The goal is a mean nearest-neighbour distance of 2.1349 Å for TiSnPb2O6 (P4/mmm), with a tolerance of 0.0020 Å. We vary the pressure and calculate each case with PBE in SIESTA 5.4.2. Only a fixed set of settings can be run: 0, 3, 6 and 9 GPa.

The search begins at 0 GPa, and this run gives 2.1625 Å. Here the result is too high. Since pressure usually brings the atoms closer together, we can tell where to look rather than guess. The next run uses 6 GPa, and it yields 2.1391 Å. The change helped, yet the target is still ahead. The next run, at 9 GPa, yields 2.1291 Å. We have now tried 6 GPa and 9 GPa, which sit next to each other among the settings. Their results lie on either side of 2.1349 Å, but neither is close enough. The best we can report is 6 GPa, with 2.1391 Å. A straight line between the two points meets the target at roughly 7.3 GPa.

The runs described so far are gathered below. Each row is one run, listed in the order in which it was made.

```
pressure (GPa)  mean nearest-neighbour distance (Å)
0                                            2.1625
6                                            2.1391
9                                            2.1291
```